This section looks for a crystal among 11 crystals of two elements whose minimum direct gap is 1.19 eV, within 0.20 eV. Candidates are calculated one after another with r2SCAN in Quantum ESPRESSO 7.5. All structures were first relaxed with PBE, and these relaxed structures were used here. The mean atomic mass is already known for every candidate and is listed below.

```
candidate,mean atomic mass (u)
La2O3 (P-3m1),65
SiO2 (rutile),20
ZrO2 (P4_2/nmc),41
BaS2 (C2/c),67
YF3 (Pnma),36
KS (P-62m),36
ZrS2 (P4_2/nmc),52
LaCl3 (P6_3/m),61
ZnS (R3m),49
HfC (P6_3mc),95
ZrO2 (P4_2/mnm),41
```

Earlier results for crystals of two elements show that those with a higher mean atomic mass mostly have a smaller minimum direct gap. This guides the choice of candidates. A first calculation for ZrO2 (P4_2/nmc) yields a minimum direct gap of 4.72 eV. That is too high, so a crystal with a higher mean atomic mass comes next: BaS2, with 67 u. It gives 1.89 eV. Too high. The search turns to HfC, whose mean atomic mass of 95 u is higher, and finds 1.11 eV. That makes it the crystal sought, and the search stops after three runs.